# Screening crystals that contain gold by maximum zone-centre phonon frequency without LO shift

Goal: a maximum zone-centre phonon frequency without LO shift of 628.79 cm⁻¹, within 20.00 cm⁻¹, among 10 crystals that contain gold. Candidates are calculated singly with PBEsol in the unnamed code.

Previous calculations supply the mean nearest-neighbour distance for all candidates. They are collected in the following table.

```
candidate	structure	mean nearest-neighbour distance (Å)
Nb2Au3	I4/mmm	2.8545
NaAu2	cubic Laves	2.9169
In2AuCl3	P-3m1	2.9215
Ag2AuSn	P-3m1	2.8663
YAuO2	R-3m	2.0699
NaAuRe2O8	I-4	1.8603
InCuAu2	I4/mmm	2.8251
Y3Zn2Au	P4/mmm	3.0431
ScAlAu	P6_3mc	2.6898
Cu2AuPd6Sn3	Pmmm	2.7533
```

Among crystals that contain gold, a larger mean nearest-neighbour distance mostly goes with a lower maximum zone-centre phonon frequency without LO shift, as earlier results show. The search uses this to pick candidates.

We start with Y3Zn2Au and obtain 163.16 cm⁻¹. The result is too low. With a smaller mean nearest-neighbour distance of 2.0699 Å, YAuO2 is next and gives 657.32 cm⁻¹. This is too high, so the next candidate has a larger mean nearest-neighbour distance: ScAlAu, at 2.6898 Å. It gives 331.11 cm⁻¹. Outcome of the search: no crystal found. The guiding rule, applied to the data collected, narrows the mean nearest-neighbour distance of the wanted crystal to the range from 2.0699 Å to 2.6898 Å. No candidate left untried has a mean nearest-neighbour distance inside it. Closest so far: YAuO2, at 657.32 cm⁻¹.